### Search over pressure for a target volume per atom in AgAuPd2 (C2/m)

Objective: a volume per atom of 16.00 Å³ ± 0.07 Å³ for AgAuPd2 (C2/m), reached by adjusting the pressure. Method: PBE, run in the unnamed code. Only 0, 5, 10 and 15 GPa are available as settings for the runs.

The initial calculation is made at 10 GPa and returns 15.54 Å³. Status: the value is too low. It is known that pressure lowers the volume per atom. Setting 5 GPa lies on the side this indicates, and its result is 15.97 Å³. That meets the target of 16.00 Å³ within the set tolerance, so no further runs are needed.